At what biaxial strain in the (001) plane is the volume per atom of W3O8 (Cmmm) equal to 11.26 Å³, within 0.03 Å³? We settle this with AM05 calculations in SIESTA. In this set of calculations, runs are possible at -1.5, -0.75, 0, +0.75 and +1.5 % and nowhere in between.

The first run, at 0 %, gives 11.41 Å³.

The current value is too high. From physics, stretching a crystal usually gives it more volume, so the search moves on to -1.5 %. The result is 11.09 Å³.

From a linear estimate, the target should lie near -0.70 %. The closest setting available is -0.75 %, giving 11.25 Å³.

This is within the tolerance, and no further runs are needed.